### Finding a crystal with the right formation energy among crystals that contain lithium

Among 12 crystals that contain lithium, we are looking for one with a formation energy of −0.47 eV/atom, within 0.07 eV/atom. We compute the formation energy for one crystal after another, using PBEsol in SIESTA.

Earlier calculations give us the mean nearest-neighbour distance of every candidate, as listed here:

```
candidate,structure,mean nearest-neighbour distance (Å)
Li2AgSbBr6,Fm-3m,2.95
LiPt7,Fm-3m,2.74
Li2S3,Cmc2_1,2.28
Li4InAgSn2,R-3m,2.78
LiAlSi,half-Heusler,2.57
Li3Bi,P6_3/mmc,2.76
Li5MoAs2N,P4/mmm,2.23
Li5In3O4,Pm,1.93
Li6SbAsO8,P2,1.96
LiNiO2,Imma,1.94
Sr4Li4AlSn3,P3m1,3.08
LiGaO2,Cmmm,1.89
```

Earlier results for crystals that contain lithium show that those with a larger mean nearest-neighbour distance mostly have a higher formation energy, and we use this to guide the choice.

We start with Li6SbAsO8, and its formation energy comes out as −1.87 eV/atom.

As the result falls short of the target, Li2AgSbBr6, with a larger mean nearest-neighbour distance of 2.95 Å, is calculated next and gives −0.86 eV/atom.

This is below the target. The next crystal is Sr4Li4AlSn3, whose mean nearest-neighbour distance of 3.08 Å is larger. It gives −0.51 eV/atom.

This is the one, so we stop the search here.